## Search over biaxial strain in the (100) plane for a chosen maximum instantaneous d-shell moment in MnN (I4/mmm)

The question is which biaxial strain in the (100) plane gives MnN (I4/mmm) a maximum instantaneous d-shell moment of 3.41 μB, within 0.02 μB. It is answered by calculations with PBEsol+DMFT, carried out in w2dynamics 1.1.5 on the bands of Quantum ESPRESSO 7.5. All crystal structures were relaxed beforehand with PBEsol. The calculations assume a paramagnet at 600 K. Calculations are available only at the following settings: -2, -1, 0, +1 and +2 %.

At 0 %, the first run yields 3.52 μB.

That exceeds the target, but one point alone does not indicate which way to go. A second run at -1 % gives 3.42 μB. That is close enough to 3.41 μB, and no further runs are made. In total two runs were needed.